The question here concerns TiSiO4 (P2): what share of Ti replaced by Zr brings its band gap to 5.953 eV, give or take 0.020 eV? Calculations with HSE06, carried out in VASP, provide the answer. It should be kept in mind that the geometries come from a prior relaxation with PBEsol. The settings available for the runs are limited to 0, 33.3, 66.7 and 100 %.

The first run, at 33.3 %, gives 5.887 eV. Because the value falls short of the target and one point alone does not reveal the trend, we add a run at 100 %, which yields 6.304 eV. Because the target falls between the values found at 33.3 % and 100 %, we next try 66.7 %, which gives 5.943 eV. The result is close enough to the target value of 5.953 eV to fall within the tolerance, and the search is complete after three runs. An interpolation between the runs places the setting for exactly 5.953 eV at about 67.6 %.